Here I determine, with PBE+D3(BJ) calculations in VASP, the strain along [001] under uniaxial stress at which Ta2NbTe4Se2 (Cm) has a volume per atom of 23.502 Å³ within 0.020 Å³. My calculations cover -1.5, -0.75, 0, +0.75 and +1.5 % and nothing else.

My first run is at 0 % and yields 23.670 Å³. The last result was too high. Since stretching a crystal usually gives it more volume, the target lies toward -0.75 %, and that run gave 23.569 Å³. A straight line through the last two runs reaches the target at about -1.25 %. The nearest available setting is -1.5 %, which gives 23.462 Å³. I could not find a setting within the tolerance. -1.5 % and -0.75 % are adjacent settings whose results bracket 23.502 Å³, yet both miss it. -1.5 % comes closest, at 23.462 Å³. Interpolating linearly between them puts the target at about -1.22 %.